Among 11 crystals of two elements, the aim is to find one with a mean nearest-neighbour distance of 2.747 Å, within 0.030 Å, calculating one candidate at a time with PET-OMAD-S in UPET.

For all candidates, the known mean atomic mass is given in the following table.

```
candidate  structure  mean atomic mass (u)
LaF3            Pnma                 48.98
IrSn2       fluorite                143.21
LuRu       CsCl type                138.02
GaN             R-3m                 41.87
TiB             Cmcm                 29.34
Al5W3           Pmmm                 85.80
SrPb2      CdI2 type                167.34
CdSe2           Pa-3                 90.12
WMo4            Fmmm                113.53
Ag2H       CdI2 type                 72.25
TaP           I4_1md                105.96
```

For crystals of two elements, earlier results indicate that a higher mean atomic mass usually comes with a larger mean nearest-neighbour distance. The search uses this as a guide.

1. First, TiB is calculated, giving a mean nearest-neighbour distance of 2.070 Å.
2. To bring the value up, the next candidate is TaP, whose mean atomic mass is higher at 105.96 u. The result is 2.510 Å.
3. Drawing a straight line through the last two results places the target near a mean atomic mass of 147.23 u. The closest remaining candidate is IrSn2, with 143.21 u, which yields 2.744 Å.

With this result inside the tolerance, the search among crystals ends after three runs.